Among 11 crystals of space group C2/m that contain gallium, one with a maximum zone-centre phonon frequency without LO shift of 264.2 cm⁻¹ is sought. The tolerance is 20.0 cm⁻¹. Candidates are calculated one after the other with MACE-MPA-0 in MACE 0.3.16.

For each candidate, the bulk modulus is known from previous calculations. The table collects these values.

\begin{tabular}{lr}
\hline
candidate & bulk modulus (GPa) \\
\hline
GaBiO3 & 99.9 \\
GaInAu2O4 & 111.6 \\
AlGa2Au3O6 & 138.6 \\
YAl6GaN8 & 219.8 \\
SrEuGa8 & 43.0 \\
AlGa2Cu3O6 & 142.1 \\
AlGa2Ag3O6 & 144.0 \\
Sc3Ga2N5 & 196.8 \\
Cr2GaAuO4 & 104.8 \\
Al4Ga & 78.4 \\
LiGaSiO4 & 124.6 \\
\hline
\end{tabular}

Among crystals of space group C2/m that contain gallium, a higher bulk modulus mostly goes with a higher maximum zone-centre phonon frequency without LO shift. Earlier results show this. The choice of candidate follows from it.

1. First candidate: GaBiO3. The calculation gives 618.5 cm⁻¹.
2. Too high. The next pick is SrEuGa8, whose bulk modulus is lower, at 43.0 GPa. The result is 219.2 cm⁻¹.
3. The value falls short. A higher bulk modulus should help. Al4Ga has 78.4 GPa and gives 252.5 cm⁻¹.

This is the crystal sought. The search is complete.